# The pressure at which CrBr2 (C2/m) reaches a chosen density

At which pressure does the density of CrBr2 (C2/m) reach 4.83 g/cm³, within 0.04 g/cm³? Calculations with rVV10 in the unnamed plane-wave code answer this. Only the settings 0, 1.5, 3 and 6 GPa are available for the runs, so the answer has to be one of these.

We start at 1.5 GPa. The result is 4.60 g/cm³. It is known that pressure raises the density. Since the value so far is too low, this points the search toward 6 GPa, and that setting gives 5.16 g/cm³.

From a straight line through the two latest points, the target should be near 3.3 GPa. At 3 GPa, the nearest possible setting, we get 4.81 g/cm³. This meets the target of 4.83 g/cm³ within the tolerance, and the search ends.